Search over share of C replaced by Si for a set density of C (diamond)

Question: at which share of C replaced by Si does the density of C (diamond) reach 3.625 g/cm³, within 0.060 g/cm³? Calculations with LDA in CP2K are used to find out. Runs can be done only at 0, 25, 62.5, 87.5 and 100 %.

The first setting tried is 25 %, which gives 3.435 g/cm³.

Too low so far, and one run does not show which way to go. A second run at 62.5 % gives 3.015 g/cm³.

A straight line through the last two runs reaches the target at about 8 %. The nearest available setting is 0 %, which gives 3.615 g/cm³.

Target reached, and the search ends after three runs.